In this part I wanted to find out at which pressure the lattice parameter a of KHgCl3 (cubic perovskite) reaches 5.2235 Å, within 0.0040 Å. To answer this I ran calculations with r2SCAN in GPAW. Runs were possible only at 0, 0.5, 1 and 2 GPa, so I had to choose from these values.

The first calculation was at 0 GPa, and the result was 5.2708 Å. Because pressure usually shortens the lattice parameters, and my value was too high, I tried 1 GPa next and obtained 5.2235 Å. Because this result is within the tolerance of the target, I did not need any further runs.